The aim was to find, among 10 crystals that contain oxygen, a crystal whose electronic permittivity is 7.87 to within 0.10. Each candidate was calculated separately using LDA in VASP.

The table below gives the band gap of the candidates, taken from earlier calculations.

```
candidate          band gap (eV)
LuTaO4 (I-4m2)               2.6
HfGeO4 (I-4m2)               3.2
TaAlSi2O8 (I-4m2)            3.9
YTaO4 (I-4m2)                2.5
CeO2 (fluorite)              2.0
Si2CO6 (C2)                  6.3
LiNbO3 (R3c)                 3.4
MgZnSi2O6 (R3)               4.8
CO2 (Fd-3m)                  3.9
LaAsO4 (I4_1/amd)            3.9
```

For crystals that contain oxygen, previous results indicate that the band gap and the electronic permittivity tend to move in opposite directions: where the band gap is larger, the electronic permittivity is mostly lower. This informs the order of candidates.

Starting with CO2, the result is 2.86. The value is too low. Moving to a smaller band gap, the next candidate was CeO2, with 2.0 eV, and it gave 7.83. This crystal is accordingly the one that was being looked for, and no further candidates need to be examined.